For ZrHfSe4 (single layer), the biaxial strain in its plane is adjusted until the calculated minimum direct gap lies within 0.020 eV of 1.650 eV. All runs use HSE06@PBE in GPAW 26.7.0. All calculations use structures previously relaxed with PBEsol. Only the settings 0, +1, +2 and +3 % can be computed.

The first run, at 0 %, gives 1.237 eV. An extreme setting was used first and gave a value below the target. The search is thus confined to the settings on the opposite side, of which +2 % is taken next. It yields 1.523 eV. Assuming a straight line through the last two results, the target lies near +2.9 %. The run is made at the closest available setting, +3 %, and gives 1.654 eV. The deviation from 1.650 eV is within the tolerance. The search is complete after three runs.